**Reaching a chosen minimum direct gap in HgTe (P3_221) by adjusting thickness of a film with (10-10) faces**

At which thickness of a film with (10-10) faces does the minimum direct gap of HgTe (P3_221) reach 1.02 eV, within 0.02 eV? To answer this, calculations with r2SCAN in the unnamed code are run at several settings. Before these calculations, the crystal structures had been relaxed with a different method, namely PBE. In answering it, we can draw only on calculations at 5.5, 9.6, 13.7 and 17.8 Å, the settings at which runs are possible.

The search opens with a run at 5.5 Å, and the result is 0.60 eV. The first run already used a setting at one end of the available range, and its value came out too low. Only settings on one side of it are therefore left to try, so the search moves on to 13.7 Å, which gives 0.96 eV. Moving further in the same direction, to 17.8 Å, follows from the last step having come up short. The result there is 1.03 eV. That is within the tolerance around the target of 1.02 eV, which brings the search to an end.